**Search for a target transverse speed of sound among crystals of space group P-43m**

Target: a transverse speed of sound of 4.1 km/s (tolerance 0.1 km/s) among 11 crystals of space group P-43m. I run PBEsol in VASP on one candidate after another.

Earlier calculations give the following mean nearest-neighbour distance for the candidates:

| candidate | mean nearest-neighbour distance (Å) |
|---|---|
| Mn3BeSe4 | 2.357 |
| Si3SnC4 | 1.940 |
| Al3BAs4 | 2.262 |
| WSi3C4 | 1.928 |
| Ga4AsN3 | 2.053 |
| AlIn3As4 | 2.537 |
| Li3NbS4 | 2.357 |
| Ti4Ni3PtGe4 | 2.445 |
| Mg4Ag3PdSb4 | 2.735 |
| Zn3CdS4 | 2.355 |
| NbCu3Se4 | 2.432 |

Earlier results for crystals of space group P-43m show that those with a larger mean nearest-neighbour distance mostly have a lower transverse speed of sound. I use this to choose the next candidate. I start with NbCu3Se4: 2.1 km/s. Below target, so I go to Ga4AsN3, with a smaller mean nearest-neighbour distance of 2.053 Å, and get 3.5 km/s. The result is too low. Next is WSi3C4, with a mean nearest-neighbour distance of 1.928 Å, which is smaller. It gives 4.1 km/s. It matches 4.1 km/s within the tolerance, so this is the crystal I wanted.